For Ba2Na2H3F3 (P-4m2), the pressure is sought that yields a minimum direct gap of 3.58 eV, with a tolerance of 0.01 eV. Answers are obtained from PBEsol calculations carried out with VASP 6.6.1. In the present work, only the settings 0, 3, 6 and 12 GPa were accessible to calculation.

We begin at 0 GPa, which gives 3.43 eV.

A result that is too low at the outermost setting leaves only one direction open. The subsequent run therefore used 6 GPa, for which the value was 3.58 eV.

The value thus meets the target of 3.58 eV within the stated tolerance, and the search ends here after two runs.